Target: a volume per atom of 13.01 Å³ for MgO (rock salt), within 0.20 Å³. Setting: share of Mg replaced by Cd. Method: PBEsol in VASP 6.6.1. Calculations are available only at 0, 25, 50, 75 and 100 %.

The search begins at 75 %, with a result of 12.38 Å³.
Too low so far. With one run, the way is unclear. We test 100 %, which gives 13.04 Å³.
This is within the tolerance of the target, so the search stops.
An interpolation between the runs places exactly 13.01 Å³ at about 98.9 %.